## Sheets that contain cadmium with a given effective electron mass

This entry searches 9 sheets that contain cadmium for an effective electron mass of 0.17 mₑ within 0.01 mₑ. Each candidate is calculated in turn with PBEsol in GPAW 26.7.0. Earlier calculations provide the minimum direct gap for all candidates, as shown here.

| candidate | minimum direct gap (eV) |
|---|---|
| CdBiSe2Cl | 0.77 |
| CdH2O2 | 2.21 |
| CdSnS2 | 2.06 |
| CdSnTe2 | 1.25 |
| Cd3ICl5 | 3.53 |
| CdF2 | 3.82 |
| CdBiS2Cl | 1.25 |
| CdBr2 | 3.32 |
| CdPbBr4 | 3.41 |

In earlier results for sheets that contain cadmium, those whose minimum direct gap is larger mostly have a larger effective electron mass. The selection follows this rule, restricted to sheets that contain cadmium.

1. First candidate: CdF2, giving 0.55 mₑ.
2. Above target, so a smaller minimum direct gap is needed. CdBiSe2Cl, at 0.77 eV, gives 0.17 mₑ.

The value lies within the tolerance, so this crystal is the answer to the search.